Task: find the uniaxial strain along z at which C (diamond) has a minimum direct gap of 5.78 eV, give or take 0.02 eV. Each run uses r2SCAN in the unnamed plane-wave code. Bear in mind that the runs are limited to 0, +0.5, +1, +1.5, +2, +2.5 and +3 %.

Run one, at 0 %, returns 5.90 eV.

Starting at an extreme setting gave a value that was too high. Only one direction is now open. The next run uses +0.5 % and returns 5.83 eV.

A linear estimate from the last two points puts the target near +0.86 %. We run at +1 %, the closest setting on offer, and get 5.77 eV.

That is close enough to 5.78 eV. The search stops after three runs.